At which biaxial strain in the (001) plane does the density of Li2NbSe2 (P-4m2) reach 4.339 g/cm³, within 0.006 g/cm³? PBEsol calculations in GPAW 26.7.0 answer this. No setting other than 0, +0.8, +1.6 and +2.4 % can be run.

The run at 0 % comes first and returns 4.374 g/cm³. So far the result is too high, and stretching a crystal usually lowers its density. The search therefore moves to +1.6 % and obtains 4.300 g/cm³. From a straight line through the last two points, the target lies at about +0.76 %. At +0.8 %, the nearest available setting, the run gives 4.338 g/cm³. That meets the target 4.339 g/cm³ within the tolerance. Search complete after three runs.